### A screen of crystals that contain silicon for a chosen effective hole mass

Target: an effective hole mass of 0.57 mₑ, within 0.10 mₑ, from a pool of 15 crystals that contain silicon. Each run covers one candidate, using r2SCAN in the unnamed code.

The table below lists the band gap for each candidate, as known from earlier calculations.

| candidate | band gap (eV) |
|---|---|
| HfZn2SiO6 (R3) | 4.2 |
| Si3GeO8 (Immm) | 4.9 |
| SnSiO4 (P2) | 2.9 |
| Sr3Si2As4 (C2/c) | 1.2 |
| SiGe3O8 (C2) | 4.6 |
| SiGeO4 (Pmn2_1) | 3.9 |
| Zn2SiO4 (Pbam) | 3.1 |
| SiGeSn2O8 (P2/m) | 2.3 |
| Si2SnC3 (Cmc2_1) | 2.8 |
| HfSiGeSnO8 (Cmm2) | 2.9 |
| HfSiGe2O8 (Cmm2) | 3.1 |
| Si11Sn (R3) | 0.6 |
| TiSi2O6 (C2) | 4.8 |
| Zn2SiGeSb4 (I-4) | 0.4 |
| Si3CN4 (Pm) | 1.3 |

The choice is guided by earlier results for crystals that contain silicon: where the band gap is larger, the effective hole mass is mostly larger as well. First up is SiGeO4: 1.29 mₑ. Too high. Moving to a smaller band gap, we try HfSiGe2O8 (3.1 eV) and get 1.63 mₑ. With HfSiGe2O8, the value moved away from the target despite the rule of thumb. Since band gap does not settle it alone, the search continues. With the result too high, we turn to SiGeSn2O8, which has a smaller band gap (2.3 eV). Result: 1.41 mₑ. The value lies above the target. Next is Si3CN4, whose band gap of 1.3 eV is smaller, and it gives 0.61 mₑ. With this result, the crystal that was looked for is found after four runs.